The question addressed is at which biaxial strain in the (10-10) plane the density of ScVC2 (R-3m) comes to 4.688 g/cm³, within 0.020 g/cm³. It is answered with PET-OMat-S calculations in UPET. Runs are possible only at the following settings: -2.4, -1.2, 0, +1.2 and +2.4 %.

A first run is made at +2.4 % and gives 4.562 g/cm³. The value obtained so far is too low. Since stretching a crystal usually lowers its density, 0 % was run next, and 4.716 g/cm³ was obtained. The results at 0 % and +2.4 % bracket the target. A run at +1.2 % is therefore made and yields 4.639 g/cm³. The search ends without a setting being found. The results for 0 % and +1.2 %, which are neighbours among the available settings, enclose 4.688 g/cm³, yet both lie outside the tolerance. 0 % comes closest, at 4.716 g/cm³. By linear interpolation, 4.688 g/cm³ would be reached at about +0.4 %.

All runs are reported below in the sequence in which they were performed.

| strain (%) | density (g/cm³) |
|---|---|
| 2.4 | 4.562 |
| 0 | 4.716 |
| 1.2 | 4.639 |